The task is to find the pressure at which In2TeS (Fmmm) has a mean nearest-neighbour distance of 2.780 Å, within 0.003 Å. The calculations are carried out with PBEsol in VASP. The runs are restricted to 0, 1, 2 and 4 GPa, and no other settings can be used.

We start at 0 GPa, which gives 2.811 Å.

Our value is too high. It is known that pressure usually brings the atoms closer together, so the search continues with 2 GPa. This gives 2.780 Å.

That is within the tolerance, so the search finishes after two runs.